## Matching a wanted longitudinal speed of sound among crystals of space group R3m

This report tracks a search among 10 crystals of space group R3m for a longitudinal speed of sound of 4.85 km/s within 0.10 km/s, using SevenNet-0 in SevenNet 0.13.0, one candidate per run.

The mean atomic mass of each candidate is already known:

| candidate | mean atomic mass (u) |
|---|---|
| ZrHfAl4C5 | 39.8 |
| BaCaPt3O8 | 68.5 |
| Al2PN | 24.7 |
| LiAlSe2 | 48.0 |
| Mg2Zn3Cd2O7 | 41.5 |
| AlGa4SbAs4 | 72.7 |
| GaBP2 | 35.6 |
| YAgSeO | 72.9 |
| HfTiC | 79.5 |
| InB3Sb2P2 | 56.6 |

The choice is guided by earlier results for crystals of space group R3m: there, a higher mean atomic mass mostly means a lower longitudinal speed of sound. The first candidate is Al2PN, with a longitudinal speed of sound of 6.92 km/s. Too high. We move to a higher mean atomic mass and take InB3Sb2P2 (56.6 u), which gives 4.89 km/s. The target of 4.85 km/s is met, and the search ends with this crystal.